### Selecting one of the crystals of space group Cmcm by its band gap

Our task is to find, among 9 crystals of space group Cmcm, a crystal whose band gap equals 1.8 eV within 0.1 eV. Calculations with PBE0 in VASP are carried out for one candidate at a time. Before these calculations, the structures were relaxed with a different method, r2SCAN. We have at our disposal the mean atomic mass of each candidate, listed in the table below.

| candidate | mean atomic mass (u) |
|---|---|
| MgVO3 | 25 |
| CsCu2Cl3 | 61 |
| C | 12 |
| GaIn3Te4 | 116 |
| BaSe3 | 94 |
| VCdO3 | 42 |
| AlIn3Te4 | 110 |
| TaVO5 | 45 |
| CrPO4 | 24 |

The choice is guided by a tendency seen in earlier results for crystals of space group Cmcm: a higher mean atomic mass mostly goes with a smaller band gap.

For CrPO4, the first candidate, the band gap is found to be 4.4 eV. The result exceeds the target. We therefore turn to BaSe3, whose mean atomic mass is higher at 94 u, and obtain 1.8 eV. The result matches the target of 1.8 eV within the tolerance, so this is the crystal we were looking for.